From 13 silicon-doped crystals, a crystal is to be identified whose substitution energy is 3.08 eV, within 0.10 eV. The substitution energy is obtained one candidate at a time from PET-MAD-S 1.6 calculations in UPET. Earlier calculations give the following values of change in volume per atom for the candidates.

```
candidate	crystal structure	defect	change in volume (%)
GaAl3As4	Pm	Si-doped, cell of 32 atoms	-0.40
Al6Ge5	R-3c	Si-doped, cell of 44 atoms	-0.19
Ag3AsS4	P-43m	Si-doped, cell of 32 atoms	-1.26
Sc3AlN4	I4/mmm	Si-doped, cell of 32 atoms	1.13
TaC	rock salt	Si-doped, cell of 54 atoms	2.06
BaAl4	I4/mmm	Si-doped, −1.5% biaxial strain in the (001) plane, cell of 25 atoms	-0.76
GaAlAs2	Cm	Si-doped, cell of 36 atoms	-0.35
AlIn5Sb4As2	P3m1	Si-doped, cell of 48 atoms	-1.06
In6SbAs5	Pm	Si-doped, cell of 24 atoms	-0.46
CdAgSb	half-Heusler	Si-doped, cell of 24 atoms	-2.00
Zn2PBr	P3m1	Si-doped, cell of 36 atoms	0.81
CoGe	P2_13	Si-doped, cell of 32 atoms	-0.80
Ga2InAs2P	Imm2	Si-doped, cell of 30 atoms	0.52
```

Earlier results for silicon-doped crystals show that those with a larger change in volume per atom mostly have a higher substitution energy. This guides the choice of candidates. The first candidate is Si-doped CoGe, whose substitution energy comes out as -0.80 eV. Since the value is too low, a candidate with a larger change in volume per atom is chosen, namely Si-doped TaC (2.06 %). The calculation gives 3.03 eV. The result matches the target of 3.08 eV within the tolerance, so this crystal is the one looked for, found after two runs.